**YH2Cl (P6/mmm): thickness of a film with (11-20) faces required for a given band gap**

Calculations with r2SCAN in GPAW are used to find the thickness of a film with (11-20) faces at which the band gap of YH2Cl (P6/mmm) equals 3.239 eV to within 0.090 eV. The available settings are limited to 3.8, 7.6, 11.4 and 15.2 Å, and no runs are possible in between.

At 15.2 Å, the first calculation yields 1.378 eV. With 11.4 Å, the next run gives 1.700 eV. This follows from the first run, which used the outermost setting and returned a value that was too low, so only one side of the range was left to search. Correct direction, insufficient step. Continuing to 3.8 Å gives 3.231 eV. The search ends here, since the result is close enough to the target. Total: three runs.